The search covers 12 crystals of four elements. Its aim is a volume per atom of 24.486 Å³, within 0.200 Å³. Each step is one calculation with Stillinger-Weber in LAMMPS.

The table gives the known mean atomic mass for every candidate.

```
candidate    structure  mean atomic mass (u)
Zn2CdSeS2         Imm2                 64.38
Zn10Te3SeS6         P1                 65.40
ZnHg3SeS3           Pm                105.29
ZnCd5SeS5         P31m                 72.23
ZnCd2TeSe2        P3m1                 95.96
Zn4CdTe4S         Imm2                 91.64
Cd3HgSe2S2          Cm                 94.99
Zn3CdSeS3           Pm                 60.46
Hg4TeSe2S           Pm                140.00
Zn3Cd2Se2S3         Cm                 67.51
ZnHg2TeS2         Imm2                109.71
Zn6Hg2SeS7        P3m1                 68.55
```

The choice of candidate follows a rule for crystals of four elements. In earlier results, a higher mean atomic mass mostly came with a larger volume per atom. First, Zn6Hg2SeS7 is calculated. It gives 21.474 Å³. The target is higher. Hence ZnCd2TeSe2 is tried, whose mean atomic mass is higher at 95.96 u. Its value is 27.942 Å³. The linear estimate from the last two results is a mean atomic mass of roughly 81.31 u. ZnCd5SeS5, with 72.23 u, is the closest of those left, and its result is 24.438 Å³. With this result the search is complete after three runs. This crystal is the answer.